# Matching a required defect formation energy among point defects in crystals that contain germanium

Among 13 point defects in crystals that contain germanium, one with a defect formation energy of 2.52 eV, within 0.20 eV, is sought. Calculations use r2SCAN in VASP 6.6.1, one candidate per run. The table lists the maximum shift of a host atom of every candidate, taken from earlier calculations.

\begin{tabular}{lrrr}
\hline
candidate & crystal structure & defect & max. shift of a host atom (Å) \\
\hline
Si4Ge3 & Cm & Si-on-Ge antisite (site 1 of 6), cell of 28 atoms & 0.039 \\
GeSb2Te4 & – & Ge vacancy, sheet, cell of 27 atoms & 0.257 \\
PdPt3Si3Ge & Pm & Ge vacancy, cell of 31 atoms & 0.139 \\
Ti4AlGeC2 & P-6m2 & Al-on-Ti antisite (site 1 of 2), cell of 32 atoms & 0.022 \\
PdPt7Si7Ge & Pm & Ge-on-Pt antisite (site 3 of 5), cell of 32 atoms & 0.299 \\
Sc2GeTe4 & I-4m2 & Ge-on-Sc antisite (site 2 of 2), cell of 35 atoms & 0.203 \\
Si2Ge & Imm2 & Ge-on-Si antisite (next to 4 Si), cell of 30 atoms & 0.036 \\
ZrTi2GeO8 & Pm & O vacancy (site 4 of 8), cell of 23 atoms & 1.217 \\
Co4Si3Ge & R3 & Ge-on-Si antisite, cell of 32 atoms & 0.040 \\
Si5Ge & Cmc2\_1 & Si-on-Ge antisite, cell of 36 atoms & 0.041 \\
Ge3C & R3m & C-on-Ge antisite (next to 3 C), cell of 28 atoms & 0.454 \\
K2GeF6 & P-3m1 & F interstitial, cell of 28 atoms & 0.558 \\
W2MoSi3Ge3 & Cm & Ge vacancy (next to 2 Ge, 2 Mo, 3 Si and 3 W), cell of 26 atoms & 0.214 \\
\hline
\end{tabular}

Among point defects in crystals that contain germanium, a larger maximum shift of a host atom has mostly gone with a higher defect formation energy in earlier results. The search uses this to choose candidates.

1. The Ge vacancy in W2MoSi3Ge3 is calculated first and gives 1.80 eV.
2. The C-on-Ge antisite in Ge3C follows, chosen for its larger maximum shift of a host atom of 0.454 Å. Result: 2.61 eV.

With this result inside the tolerance, this crystal is the answer. The search ends.